Setting the minimum optical phonon frequency of MgZnF4 (Cmmm) by adjusting the strain along [010] under uniaxial stress

The task is to find the strain along [010] under uniaxial stress that brings the minimum optical phonon frequency of MgZnF4 (Cmmm) to 60 cm⁻¹ within 1 cm⁻¹. I use LDA in GPAW for each run. I can only carry out calculations at -1.6, -0.8, 0, +0.8 and +1.6 % and at no other setting.

A first run at 0 % yields 54 cm⁻¹. This is too low, and one run does not tell me which way to go, so I try +1.6 %. It gives 60 cm⁻¹. That is close enough to the target of 60 cm⁻¹, and I stop.